We searched 11 crystals that contain iodine for an elastic constant C12 of 44.71 GPa within 3.00 GPa, running PET-OMat-S in UPET 0.3.1 on one candidate at a time. Values of formation energy for all candidates were already available from earlier calculations:

\begin{tabular}{lrr}
\hline
candidate & structure & formation energy (eV/atom) \\
\hline
Hf2Sn2PI & P4mm & -0.28 \\
NaLaBiI & P4/mmm & -1.06 \\
AgAuI2 & R3m & -0.21 \\
La2Co2I & P-6m2 & -0.66 \\
Na3I2Br & P-6m2 & -1.44 \\
MgCuPI & P4/mmm & -0.06 \\
Na3CuI4 & R-3m & -1.00 \\
VHI & P6\_3/mmc & 0.07 \\
Zn2AsI & P3m1 & -0.20 \\
Ti4P2IBr & P-6m2 & -0.78 \\
Cs2GePbI6 & P4/mmm & -1.03 \\
\hline
\end{tabular}

In earlier results for crystals that contain iodine, the elastic constant C12 was mostly higher when the formation energy was higher. The candidates were chosen with this in mind.

1. We started with Cs2GePbI6, which gave 6.42 GPa.
2. To bring the value up, we picked Hf2Sn2PI, with a higher formation energy of −0.28 eV/atom, and obtained 80.11 GPa.
3. A linear estimate from the last two results gave a formation energy of about −0.64 eV/atom. The closest remaining candidate was La2Co2I (−0.66 eV/atom), which gave 44.18 GPa.

This was the crystal the search had been looking for, found after three runs.